We want a crystal among 11 crystals of two elements whose Debye temperature is 387.44 K to within 20.00 K. Each candidate is calculated separately with PET-OMat-S in UPET.

The mean atomic mass of each candidate is known in advance and given below.

```
candidate	structure	mean atomic mass (u)
ZrC	zinc blende	52
NiPd	C2/m	83
Ge3Pb	C2/m	106
ZnS	zinc blende	49
Ge3C5	P-43m	35
SiC	wurtzite	20
Cu2Pd5	C2/m	94
NbMn	R-3m	74
ZnO	rock salt	41
Ge3Sn	Cm	84
TaIr5	C2/m	190
```

Earlier calculations on crystals of two elements show mean atomic masses and Debye temperatures mostly moving in opposite directions: a higher mean atomic mass tends to come with a lower Debye temperature. The search relies on this.

We begin with Ge3Sn. Its Debye temperature comes out as 276.94 K. The last result is below the target, so NbMn follows, whose mean atomic mass of 74 u is lower. It yields 246.83 K. The result for NbMn moved away from the target, against the rule of thumb, so the mean atomic mass is not all that counts. The search continues. To raise the value, the next choice has a lower mean atomic mass: ZrC, with 52 u, giving 371.25 K. This crystal is the one that was looked for, so the search ends after three runs.